For NiSi2 (fluorite), we look for the pressure that gives a maximum zone-centre phonon frequency without LO shift of 344.7 cm⁻¹ within 3.0 cm⁻¹. The maximum zone-centre phonon frequency without LO shift is calculated with PET-MAD-S 1.6, using UPET. For this question, the set of allowed settings is fixed: 0, 4, 8, 12 and 16 GPa.

Run 1 is at 8 GPa and gives 359.1 cm⁻¹.

The result is too high, and one point does not give a direction. A second run at 16 GPa gives 386.9 cm⁻¹.

The linear estimate from the last two runs is about 3.9 GPa. At 4 GPa, the nearest available setting, the result is 344.6 cm⁻¹.

This is within the tolerance, so the search ends.